## Finding the biaxial strain in the (001) plane for a set density in ZnTe (zinc blende)

The task is to find the biaxial strain in the (001) plane that brings the density of ZnTe (zinc blende) to 5.597 g/cm³, within 0.005 g/cm³. Each run uses Stillinger-Weber in LAMMPS. Runs are possible at -1, -0.5, 0, +0.5 and +1 % only.

A first run at 0 % returns 5.644 g/cm³. The current value is too high. It is known that stretching a crystal usually lowers its density. This points the search to +1 %, and the run there gives 5.594 g/cm³. The run at +1 % meets the target of 5.597 g/cm³ with 5.594 g/cm³, after two runs in all. Interpolation between the runs places exactly 5.597 g/cm³ at about +0.940 %.